Here the task was to find, among 11 films that contain sulfur, a crystal with an ionisation energy of 5.8 eV (tolerance 0.1 eV). We worked through them one by one with LDA calculations in VASP.

Here is the band gap for each candidate, as known from earlier calculations.

| candidate | crystal structure | film | band gap (eV) |
|---|---|---|---|
| Zr2SN2(11-20) | P6_3/mmc | 5.4 Å | 1.340 |
| CdHgSeS(11-20) | R3m | 8.4 Å | 0.948 |
| In2S3(0001) | R-3c | 8.7 Å | 1.685 |
| Pt2TeSeS2(010) | Cm | 3.8 Å | 0.441 |
| Pb5SeS4(110) | I4/mmm | 11.8 Å | 0.862 |
| BiSb3Te4S2(010) | Cm | 4.2 Å | 1.028 |
| MgZn4S5(11-20) | R3m | 3.8 Å | 2.730 |
| VTl2CS(11-20) | P-6m2 | 3.4 Å | 0.183 |
| SnS2(110) | I-42d | 5.7 Å | 1.703 |
| NaAg2SbS4(100) | I-42m | 15.2 Å | 0.849 |
| CuAsS(100) | Pnma | 5.6 Å | 0.338 |

We relied on a trend from earlier results for films that contain sulfur: a larger band gap mostly came with a higher ionisation energy. First up was Pb5SeS4(110). Its ionisation energy was 4.6 eV. The value was too low. Next came SnS2(110), a crystal with a larger band gap (1.703 eV), and it gave 6.0 eV. We drew a straight line through the last two points, which hit the target at a band gap of about 1.583 eV. The closest remaining candidate was In2S3(0001) (1.685 eV), and it came out at 7.0 eV. Against the rule, In2S3(0001) ended up further from the target, a reminder that band gap was not everything. We carried on. Since the result was above the target, we moved to a smaller band gap and took CdHgSeS(11-20) (0.948 eV), which gave 5.8 eV. So this crystal was the one, and the search ended.